For SiGe2Sn (I-42d), runs with PET-OMAD-S in UPET 0.3.1 search for the biaxial strain in the (001) plane that brings the strain normal to the plane to -1.6 %, within 0.3 %. At settings other than -3, -1.5, +1.5 and +3 %, no runs can be done.

With +3 % as the starting point, the value is -3.4 %. It is known that a crystal that is stretched in a plane usually gets thinner across it. With the current value too low, that points to -1.5 %, and the run there gives 1.5 %. Drawing a straight line through the last two points puts the target near +1.3 %, so +1.5 % comes next and gives -1.6 %. This falls within the tolerance, so the search for -1.6 % ends with three runs.

Below, the runs appear in the sequence in which they were carried out.

| strain (%) | normal strain (%) |
|---|---|
| 3 | -3.4 |
| -1.5 | 1.5 |
| 1.5 | -1.6 |